**Finding the pressure that gives HfTiO4 (I-4m2) a chosen lattice parameter c**

For HfTiO4 (I-4m2), which pressure gives a lattice parameter c of 9.68 Å, to within 0.02 Å? Calculations with PET-OMAD-S+D3(BJ), run in UPET 0.3.1, will tell us. The set of available settings is limited to 0, 5, 10 and 15 GPa.

A first run at 0 GPa yields 10.00 Å. The current value is too high, and pressure usually shortens the lattice parameters. This points towards 5 GPa, where the result is 9.85 Å.

A straight line through the last two runs reaches the target at about 10.7 GPa. The nearest available setting is 10 GPa, which gives 9.68 Å. The target of 9.68 Å is met within the tolerance, and the search ends here.